We want the strain along [0001] under uniaxial stress at which the density of ZrMoN2 (P-6m2) comes to 8.414 g/cm³, give or take 0.005 g/cm³, and we are finding it with LDA in CP2K. Only -1.2, 0, +1.2 and +2.4 % are open to us as settings for the runs.

We started at 0 % and got 8.481 g/cm³. So far the result is too high. Since stretching a crystal usually lowers its density, we moved to +2.4 % next, and that gave 8.411 g/cm³. With that inside the tolerance, we can stop. The search used two runs altogether. Between the runs, the value would hit exactly 8.414 g/cm³ at roughly +2.30 %, going by interpolation.